Which of 11 single layers has an electron affinity of 4.81 eV, to within 0.07 eV? To find out, the electron affinity is calculated for one candidate at a time with LDA in GPAW 26.7.0. The crystal structures had already been relaxed with PBE before these calculations were made. For each candidate, the band gap has already been calculated. Those values are as follows.

```
candidate      band gap (eV)
CrBr3                    1.3
NbReS4                   1.2
GaSe                     1.7
CrI3                     1.1
MnCu2Br6                 0.2
Sc2BiSbTe4Se2            0.6
ZrS2                     1.1
CrCl3                    1.5
Sc2Sb2Te3SeS2            0.7
BiSbI6                   2.3
SiGeSn2S8                0.6
```

The choice is guided by what earlier results show for single layers: those with a larger band gap mostly have a smaller electron affinity.

We start with Sc2BiSbTe4Se2, which gives 4.93 eV. Too high, so we turn to a larger band gap, choosing Sc2Sb2Te3SeS2 (0.7 eV), which gives 4.95 eV. The result for Sc2Sb2Te3SeS2 moved away from the target, against the rule of thumb, so the band gap is not all that counts. The search goes on. Since the value is above the target, a crystal with a larger band gap comes next. CrI3, whose band gap is 1.1 eV, yields 4.81 eV. With that result, the search has found its crystal, after three runs.